Screening crystals of space group P3m1 by formation energy

A formation energy of −2.6269 eV/atom, within 0.1000 eV/atom, is sought among 11 crystals of space group P3m1. The formation energy of each candidate is obtained separately from a PBEsol calculation in Quantum ESPRESSO 7.5.

What is known beforehand is the mean atomic mass of each candidate, as given below.

```
candidate    mean atomic mass (u)
AlIn2Sb2N                    85.7
NiPdPt                      120.1
Li3Ag3BrCl5                  50.1
CsNaSnF6                     43.2
TaNbVN3                      61.1
Mn2NiSe2S                    59.8
AlGa3Sb2P2                   67.7
NiCuRh                       75.0
CsKHfF6                      51.6
AlPbP                        88.4
BaSrAlGa3                    76.9
```

For crystals of space group P3m1, earlier calculations indicate that where the mean atomic mass is higher, the formation energy is mostly higher as well. This trend steers the search.

The first candidate is AlIn2Sb2N, with a calculated formation energy of 0.0727 eV/atom.

Since the result lies above the target, the next candidate should have a lower mean atomic mass. The crystal CsNaSnF6, with 43.2 u, gives −2.6746 eV/atom.

The value is close enough to the target of −2.6269 eV/atom, so the search ends with this crystal.